For LiCu2Si (Heusler), the pressure is adjusted until the calculated volume per atom lies within 0.07 Å³ of 10.09 Å³. All runs use PBEsol in Quantum ESPRESSO. The set of permitted settings is restricted to 0, 5, 10, 15 and 20 GPa.

The search begins at 0 GPa, where the value obtained is 11.39 Å³.

The setting 5 GPa is chosen next, since the value so far is too high and pressure lowers the volume per atom. The calculation at 5 GPa gives 11.01 Å³.

Assuming a straight line through the last two results, the target lies near 17.1 GPa. The run is made at the closest available setting, 15 GPa, and gives 10.36 Å³.

A straight line through the last two runs reaches the target at about 19.2 GPa. The nearest available setting is 20 GPa, which gives 10.09 Å³.

The result lies within the tolerance, so the search ends here.